It was to be determined at which pressure the static permittivity of BiClO (P4/nmm) comes to 40.9 within 0.6. Calculations were performed with Quantum ESPRESSO 7.5 at the PBE+D3(BJ) level. The accessible settings are restricted to 0, 2, 4 and 6 GPa, and no runs are possible at any other value.

A first calculation was made at 2 GPa, yielding 34.3.

The first value lies below the target. To establish which way to proceed, a second run was carried out at 6 GPa. The result was 27.7.

The previous change increased the deviation from the target. The direction was therefore reversed, and a run at 0 GPa gave 40.5.

The tolerance is met, and the search is concluded with three runs in total.